Finding a crystal with a wanted work function among films with (010) faces that contain silicon

Using Quantum ESPRESSO with PBEsol, the work function is calculated for one candidate at a time, to find which of 12 films with (010) faces that contain silicon has a value of 4.813 eV, within 0.080 eV.

The mean nearest-neighbour distance of each candidate is already known from earlier calculations and is listed in the table below.

```
candidate        crystal structure                    film  mean nearest-neighbour distance (Å)
Pt2SiGe(010)                P2_1/m                   3.7 Å                                 2.44
SrScSi2Sn2(010)               Amm2                   4.2 Å                                 2.81
Pd2SiGe(010)                Pmc2_1                  12.3 Å                                 2.44
NiPtSi2(010)                Pmc2_1                   5.8 Å                                 2.30
NiPtSiGe(010)               Pmc2_1                  17.7 Å                                 2.34
NaCa2MgSi2(010)                  –  9 Å, Na at the surface                                 2.82
LaSi(010)                     Pnma                   7.9 Å                                 2.74
WMoSi3Ge(010)                 Amm2                   9.1 Å                                 2.53
CoNiSiGe(010)               Pmc2_1                  17.4 Å                                 2.26
Ti2SiGe(010)                 P-6m2                   3.5 Å                                 2.48
HfTiSi2(010)                P2_1/m                   5.5 Å                                 2.48
NiSi(010)                     Pmmn                   8.1 Å                                 2.30
```

For films with (010) faces that contain silicon, previous calculations suggest that a larger mean nearest-neighbour distance usually goes together with a smaller value of the work function. The search made use of this trend.

1. The first candidate is NiSi(010), and its work function comes out as 4.914 eV.
2. Since the result is above the target, a crystal with a larger mean nearest-neighbour distance is chosen next. This is NiPtSiGe(010), whose mean nearest-neighbour distance is 2.34 Å, and it gives 4.768 eV.

This result is close enough to the target of 4.813 eV, so the search ends with this crystal after two runs.